For AlInSbP (R3m), I searched for the biaxial strain in the (0001) plane that brings the volume per atom to 26.9 Å³ ± 0.1 Å³. All runs used PBEsol in VASP. The available settings are limited to -2, -1, 0, +1 and +2 %, and I have no runs at any other value.

I started at +1 % and obtained 27.6 Å³. So far the result is too high. It is known that stretching a crystal usually gives it more volume. On that basis I continued with 0 %, which gave 27.2 Å³. The linear estimate from the two latest runs is −0.7 %. Taking the nearest setting, −1 %, I obtained 26.8 Å³. The result lies within the tolerance of the target, so no further runs are needed.